We have 11 crystals of space group P4/nmm. We look for one with a maximum zone-centre phonon frequency without LO shift of 577.6 cm⁻¹, within 20.0 cm⁻¹. Each candidate is calculated separately with WC, using SIESTA 5.4.2.

From earlier calculations, each candidate has a known mean nearest-neighbour distance. The table gives them.

```
candidate,mean nearest-neighbour distance (Å)
BaCuSeF,2.5606
WO3,1.8386
KCdSb,3.1535
SnSO,2.4131
NaAgSe,2.8412
PtSO,2.2791
SrCuSeF,2.5003
CaCdPF,2.5155
BaCuTeF,2.6409
NaCuSe,2.6741
MgAlSi,2.6445
```

What do earlier results tell us? For crystals of space group P4/nmm, the maximum zone-centre phonon frequency without LO shift is mostly lower when the mean nearest-neighbour distance is larger. We pick candidates with this in mind.

The search begins with BaCuTeF, which gives 258.6 cm⁻¹. The value is below the target. The next candidate should have a smaller mean nearest-neighbour distance. We take SnSO, whose mean nearest-neighbour distance is 2.4131 Å. The result is 585.8 cm⁻¹. This matches the target of 577.6 cm⁻¹, so this crystal is the answer.